Which of the crystals that contain scandium reaches the wanted density

The aim is to find, among 12 crystals that contain scandium, one with a density of 4.911 g/cm³, within 0.100 g/cm³. Candidates are calculated one after another with PET-OMAD-S in UPET. The known mean atomic masses of the candidates are listed below.

| candidate | structure | mean atomic mass (u) |
|---|---|---|
| Mg2Sc | P6_3/mmc | 31 |
| LaSc3Si4Ge4 | C222 | 56 |
| Sc5InN6 | C2/m | 35 |
| Sc2AlBN4 | Cm | 23 |
| Y2ScAlGaIn3N8 | Cm | 48 |
| ScAlPd2 | Heusler | 71 |
| YScAl2N4 | Pmmm | 30 |
| Sc2AgRh | P4/mmm | 75 |
| Sc6SnB2Sb | P4/mmm | 53 |
| Sc4Ga3PN8 | Pm | 33 |
| ScAl3In2N6 | P31m | 37 |
| ScCuAs2 | P4/nmm | 65 |

The search relies on a trend seen in earlier results for crystals that contain scandium. Those with a higher mean atomic mass mostly have a higher density.

Mg2Sc is calculated first. The result is 2.256 g/cm³.

Too low. The search moves to a higher mean atomic mass and takes ScCuAs2 (65 u). Its result is 6.557 g/cm³.

A straight line through the last two results puts the target at a mean atomic mass of about 52 u. Of the remaining candidates, Sc6SnB2Sb comes nearest, with 53 u, and gives 4.559 g/cm³.

A linear estimate through the last two points gives a mean atomic mass of about 55 u. The nearest candidate still untried is LaSc3Si4Ge4, at 56 u, and it gives 4.913 g/cm³.

That settles it: this is the crystal that was looked for.